## Reaching a target mean nearest-neighbour distance for GaInP2 (R3m) by varying the pressure

This section asks which pressure gives GaInP2 (R3m) a mean nearest-neighbour distance of 2.429 Å, within 0.001 Å. Each run is a MACE-MPA-0 calculation in MACE 0.3.16. Runs can be carried out at 0, 0.5, 1 and 1.5 GPa but not in between or beyond these settings.

A first calculation at 0 GPa yields 2.440 Å. So far the value is too high. Since pressure usually brings the atoms closer together, the next run moves to the side that this points to, with 0.5 GPa, and gives 2.434 Å. A linear estimate from the last two results puts the target near 0.92 GPa. We therefore run at 1 GPa, the closest available setting, and obtain 2.429 Å. Since this lies within the tolerance, no further runs are needed.

Here are all of the runs from this part, in the order in which they were made.

```
pressure (GPa)	mean nearest-neighbour distance (Å)
0	2.440
0.5	2.434
1	2.429
```